For MnSb (NiAs type), the biaxial strain in the (0001) plane that brings the net spin moment per atom to 1.53 μB within 0.01 μB was sought through calculations with PBE in GPAW 26.7.0. The settings available for the runs are limited to -2, -1, 0, +1 and +2 %.

At 0 %, the first calculation yielded 1.59 μB. As the value was too high and the direction of change was not yet known, a second run was made at -1 %. It gave 1.56 μB. A straight line through the last two runs reaches the target at about -2.0 %. The nearest available setting, -2 %, gave 1.53 μB. As this falls within the tolerance, no further settings were examined.